This search asks at which biaxial strain in the (001) plane the density of ScN (rock salt) reaches 4.19 g/cm³, within 0.01 g/cm³. PBE calculations in VASP 6.6.1 answer it. The data set contains runs at -1, 0, +1 and +2 % only.

Starting at 0 %, the calculation gives 4.25 g/cm³. The value so far is too high. Since stretching a crystal usually lowers its density, the search moves to +1 %, which gives 4.19 g/cm³. This value falls within the tolerance of the target, so the search ends here after two runs.